The task is to find which of 13 crystals that contain platinum has a mean nearest-neighbour distance of 2.59 Å, within 0.03 Å. The mean nearest-neighbour distance is calculated for one candidate at a time, with CHGNet 0.3.0 in the chgnet package.

For all candidates, the mean atomic mass is known in advance. The values follow.

```
candidate	structure	mean atomic mass (u)
CoCu3Pt4O8	R-3m	72.4
FePt	R-3m	125.5
TiPtSi	half-Heusler	90.3
PtW	Pmma	189.5
Pt2Rh	CdI2 type	164.4
Pt3IrSi4	Pm	111.2
MnPt3	Cu3Au type	160.0
PdPt	P4/mmm	150.8
CoPtSeO	R3m	87.2
PdPtSi2	Pmn2_1	89.4
FePt3	R-3m	160.3
CoNi4Cu2Pt	P3m1	77.0
VNiPt	Imm2	101.6
```

The candidates are crystals that contain platinum. For such crystals that contain platinum, earlier results link a higher mean atomic mass with a larger mean nearest-neighbour distance in most cases. The choice relies on this link.

A first calculation for TiPtSi gives 2.55 Å. That is too low. The next candidate has a higher mean atomic mass. It is VNiPt, with a mean atomic mass of 101.6 u. It gives 2.58 Å. This crystal is the one sought. The search ends.